# Search over the biaxial strain in the (0001) plane for a target volume per atom in WS2 (P6_3/mmc)

The target is a volume per atom of 17.34 Å³ ± 0.04 Å³ for WS2 (P6_3/mmc). The biaxial strain in the (0001) plane is varied and each setting is evaluated with PET-OMat-S+D3(BJ) in UPET. Calculations are available only at the following settings: -3, -2, -1 and 0 %.

The first run, at 0 %, gives 17.63 Å³.

The current value is too high. Since stretching a crystal usually gives it more volume, the next run uses -2 % and gives 17.09 Å³.

From a straight line through the last two runs, the target lies at about -1.1 %. The run at -1 %, the closest available setting, gives 17.36 Å³.

The target of 17.34 Å³ is thus reached within tolerance after three runs.